Problem: for Li2CO3 (C2/c), which biaxial strain in the (001) plane brings the mean nearest-neighbour distance to 1.520 Å within 0.001 Å? Each trial is a rev-vdW-DF2 calculation in CP2K. The search is restricted to 0, +0.8, +1.6 and +2.4 %, since no other settings can be run.

Start at 0 %: the result is 1.506 Å.
Because stretching a crystal usually moves its atoms apart, a result that is too low calls for +0.8 % next. It gives 1.509 Å.
The last step went the right way but not far enough, so the next run is at +2.4 %, further on. It gives 1.520 Å.
The result meets the target 1.520 Å within the tolerance, so no further run is needed.

The complete sequence of runs is given in the table that follows.

```
strain (%)  mean nearest-neighbour distance (Å)
0                                         1.506
0.8                                       1.509
2.4                                       1.520
```